**Search among sheets that contain iodine for a given in-plane Young's modulus**

For 10 sheets that contain iodine, the aim is to find one with an in-plane Young's modulus of 61.8 N/m (tolerance 2.0 N/m). The in-plane Young's modulus was obtained one candidate at a time, using PBEsol in VASP. Earlier calculations provide mean nearest-neighbour distance for all candidates, as summarised below.

```
candidate	mean nearest-neighbour distance (Å)
SrIBr	3.12
BiIO	2.67
FeI2	2.77
PbIF	2.80
InBiPI	2.86
GeI2	2.98
SnI2	3.16
PbI2	3.21
ScTeI	2.87
GeSnPI	2.62
```

Among sheets that contain iodine, in-plane Young's modulus mostly falls as mean nearest-neighbour distance rises according to earlier results. This trend was used to pick the next candidate.

For PbI2, taken as the first candidate, 13.4 N/m is obtained.

Too low a value is obtained, so the search moves to a smaller mean nearest-neighbour distance. FeI2, at 2.77 Å, gives 36.5 N/m.

As the result is below the target, GeSnPI was chosen next for its smaller mean nearest-neighbour distance (2.62 Å). This gives 62.7 N/m.

This is therefore the crystal that was being looked for, with the target of 61.8 N/m met within tolerance.